The question here is which share of Br replaced by I sets the mean nearest-neighbour distance of CsAuBr3 (I4/mmm) to 2.88 Å, within 0.01 Å, and we answer it with PBE calculations in VASP 6.6.1. Calculations are possible at 0, 33.3, 50, 83.3 and 100 % and at no intermediate or further settings.

The search begins at 83.3 %, where the result is 2.94 Å. Since the result is too high and one run does not fix the direction, a second run follows at 33.3 %. It gives 2.86 Å. A straight line through the last two runs reaches the target at about 46 %. The nearest available setting is 50 %, and it gives 2.88 Å. This is close enough to the target of 2.88 Å, which ends the search after three runs.